# Searching crystals that contain tin for a chosen elastic constant C12

To find an elastic constant C12 of 31.27 GPa, within 5.00 GPa, among 10 crystals that contain tin, we evaluate the candidates one at a time with SevenNet-l3i5+D3(BJ) in SevenNet. Earlier calculations supply the volume per atom for all candidates, and the table below lists them.

| candidate | structure | volume per atom (Å³) |
|---|---|---|
| TiSn2Se3S3 | P3m1 | 22.6 |
| ZnSnO3 | R3m | 12.1 |
| Ba2ZrSnO6 | P4/mmm | 14.8 |
| Ge5SnN8 | R-3m | 10.7 |
| Si4SnC5 | R3m | 11.4 |
| Cd2GeSnO6 | R3 | 11.6 |
| Sn3N4 | P6_3/m | 17.0 |
| SnSe2 | CdI2 type | 26.2 |
| CdSnO3 | R32 | 13.3 |
| MgCdSn2O6 | R3 | 12.3 |

The choice follows a trend from earlier results for crystals that contain tin: those with a larger volume per atom mostly have a lower elastic constant C12.

A calculation for MgCdSn2O6, the first candidate, yields 128.86 GPa. Since the value is too high, the search moves to TiSn2Se3S3, whose volume per atom is larger at 22.6 Å³. Its result is 39.61 GPa. To bring the result down, the next candidate is SnSe2, whose volume per atom of 26.2 Å³ is larger. It gives 32.58 GPa. This matches the target of 31.27 GPa, and the search stops after three runs.